We search 10 crystals of space group Pmmn for a volume per atom of 28.78 Å³, within 0.60 Å³, and calculate the volume per atom for one candidate at a time with PBE+D3(BJ) in VASP. The table below lists the known mean atomic mass of each candidate.

```
candidate  mean atomic mass (u)
SnO                          67
CuTe                         96
CrSBr                        55
NiSi                         43
Sb                          122
TiNCl                        32
V2O5                         26
PbO                         112
BeTe                         68
CrClO                        34
```

Among crystals of space group Pmmn, a higher mean atomic mass mostly goes with a larger volume per atom, according to earlier results. This guides which candidate I pick next.

The search opens with SnO, which gives 17.34 Å³.

The value falls short of the target. We therefore try PbO, which has a higher mean atomic mass of 112 u, and obtain 20.31 Å³.

With the result below the target, we turn to a higher mean atomic mass. The candidate Sb has a mean atomic mass of 122 u and gives 28.62 Å³.

This matches 28.78 Å³ within the tolerance, so the search ends here after three runs.